We sought to identify which of 12 crystals that contain arsenic has a volume per atom of 23.51 Å³, to within 0.40 Å³, by calculating the volume per atom of one candidate at a time with SOGGA in VASP 6.6.1. The mean atomic mass of every candidate is known in advance and is given in the following table.

```json
[
  {"candidate": "GaAs", "structure": "wurtzite", "mean atomic mass (u)": 72.3},
  {"candidate": "Ga4SbAs3", "structure": "P-43m", "mean atomic mass (u)": 78.2},
  {"candidate": "Sc6AsN5", "structure": "P31m", "mean atomic mass (u)": 34.6},
  {"candidate": "AlGa2AsN2", "structure": "P3m1", "mean atomic mass (u)": 44.9},
  {"candidate": "ScAs", "structure": "rock salt", "mean atomic mass (u)": 59.9},
  {"candidate": "CdGeAs2", "structure": "I-42d", "mean atomic mass (u)": 83.7},
  {"candidate": "In3AgSbAsSe2", "structure": "Pmm2", "mean atomic mass (u)": 100.9},
  {"candidate": "CdGeAsP", "structure": "I2_12_12_1", "mean atomic mass (u)": 72.7},
  {"candidate": "Ga2AsN", "structure": "Cm", "mean atomic mass (u)": 57.1},
  {"candidate": "TiVAs", "structure": "P4/nmm", "mean atomic mass (u)": 57.9},
  {"candidate": "Ga2SbAsN2", "structure": "P3m1", "mean atomic mass (u)": 60.7},
  {"candidate": "Ga4BiAs3", "structure": "P-43m", "mean atomic mass (u)": 89.1}
]
```

For crystals that contain arsenic, previous calculations indicate that those with a higher mean atomic mass mostly also have a larger volume per atom, and the next candidate was chosen on this basis.

In3AgSbAsSe2 was calculated first, with a volume per atom of 28.99 Å³. With the result above the target, the search moved to Ga4SbAs3, whose mean atomic mass is lower at 78.2 u, and obtained 23.82 Å³. As the value lies within the tolerance, this is the crystal sought, found after two runs.